## Selection among crystals that contain cadmium by band gap

Objective: identify which of 10 crystals that contain cadmium has a band gap of 1.32 eV, within 0.07 eV. The band gap is calculated with LDA in GPAW, one candidate at a time. Structures: relaxed in advance with PBEsol, not with the method used for these values.

For guidance, the already known mean atomic mass of the candidates is tabulated below.

```json
[
  {"candidate": "Cs2CdSeSO6", "structure": "R3m", "mean atomic mass (u)": 53.20},
  {"candidate": "Cd2HgTe2Se", "structure": "P3m1", "mean atomic mass (u)": 126.60},
  {"candidate": "MgCd5TeSe5", "structure": "Cm", "mean atomic mass (u)": 92.40},
  {"candidate": "AlCd2AgTe4", "structure": "I-42m", "mean atomic mass (u)": 108.76},
  {"candidate": "Mg2Zn2CdTe5", "structure": "Pm", "mean atomic mass (u)": 92.98},
  {"candidate": "Mg3ZnCdTe5", "structure": "Pm", "mean atomic mass (u)": 88.87},
  {"candidate": "BaCdSn2", "structure": "Amm2", "mean atomic mass (u)": 121.79},
  {"candidate": "Be3CdTe4", "structure": "Cm", "mean atomic mass (u)": 81.23},
  {"candidate": "Mg2ZnCdTe4", "structure": "Cm", "mean atomic mass (u)": 92.10},
  {"candidate": "Na2Cd3Se4", "structure": "P-43m", "mean atomic mass (u)": 77.68}
]
```

Earlier results for crystals that contain cadmium show that a higher mean atomic mass mostly goes with a smaller band gap. This guides the choice among crystals that contain cadmium. The search starts with Cs2CdSeSO6, which gives 3.15 eV. To bring the value down, a crystal with a higher mean atomic mass is taken: Mg2Zn2CdTe5, at 92.98 u. Its result is 1.10 eV. A straight line through the last two results places the target at a mean atomic mass of about 88.71 u. Of the remaining candidates, Mg3ZnCdTe5 is nearest, at 88.87 u, and gives 1.30 eV. This crystal is the one sought. The search is complete.